At which pressure does the effective hole mass of Y2Al5BN8 (P3m1) come to 0.83 mₑ, to within 0.01 mₑ? We answer this question with PBE calculations in ABINIT. Calculations are available only at the following settings: 0, 3, 6 and 9 GPa.

The first run, at 6 GPa, gives 0.85 mₑ. The result lies above the target. To learn in which direction to move, we make a second run at 3 GPa and obtain 0.88 mₑ. A linear estimate from the last two results places the target near 8.0 GPa. We therefore run at 9 GPa, the nearest setting available, and obtain 0.83 mₑ. The result is within the tolerance, so the target of 0.83 mₑ is met and no further runs are needed.